We look for the biaxial strain in the (001) plane at which the in-plane stress of Sr2MoO4 (I4/mmm) equals -13.364 GPa, allowing a tolerance of 1.000 GPa. The answer comes from calculations with PBEsol in VASP. Calculations are available only at the following settings: -3, -1.5, +1.5 and +3 %.

At +3 %, the starting point, the result is 7.336 GPa.

The value so far is too high. Since more stretching needs more tensile stress, the next setting to try is +1.5 %, which gives 4.310 GPa.

The direction was right but the step too short. A run further on, at -3 %, gives -12.678 GPa.

This meets the target within the tolerance, and the search stops after three runs.